The search covers 11 crystals that contain selenium, with the goal of a minimum direct gap of 1.656 eV within 0.200 eV. One candidate at a time is calculated with mTASK, run in VASP 6.6.1. Structural relaxation was carried out in advance with HSE06+D3, and the values were calculated for those structures.

For all candidates, the mean atomic mass is known in advance, as shown below.

| candidate | mean atomic mass (u) |
|---|---|
| GaSe (R-3m) | 74 |
| SeCO (R3m) | 36 |
| Se2C (rutile) | 57 |
| Mo2SeS3 (Pm) | 61 |
| Se2C (P4_2/mnm) | 57 |
| Ga7InTe3Se5 (P3m1) | 86 |
| H4SeCN2 (P2_1/c) | 15 |
| Sb2TeSe2 (R-3m) | 106 |
| MoSe2 (P6_3/mmc) | 85 |
| Mg2Al2Se5 (P-3m1) | 55 |
| Bi2TeSe2 (R-3m) | 141 |

Previous work on crystals that contain selenium indicates that a higher mean atomic mass usually accompanies a smaller minimum direct gap. This relation helps decide which candidate to try next.

The search starts with Ga7InTe3Se5. Its calculated minimum direct gap is 1.306 eV. The value is below the target. The next candidate therefore has a lower mean atomic mass: GaSe, at 74 u, gives 2.285 eV. A straight line through the last two results puts the target at a mean atomic mass of about 82 u. Of the crystals left, MoSe2 comes nearest (85 u), and it gives 1.704 eV. Its result matches the target of 1.656 eV within the tolerance, so the search stops after three runs with this crystal.